I want to know at which pressure the density of YZn (CsCl type) reaches 6.110 g/cm³, within 0.020 g/cm³. I answer this with r2SCAN calculations in GPAW. The available runs cover 0, 2, 4 and 6 GPa and nothing in between.

I start at 4 GPa and get 5.977 g/cm³.

At this point the value was too low, and it is known that pressure raises the density. Following that, I tried 6 GPa, which gave 6.120 g/cm³.

This result meets the target within the tolerance, and two runs were enough.

An interpolation between the runs puts exactly 6.110 g/cm³ at about 5.86 GPa.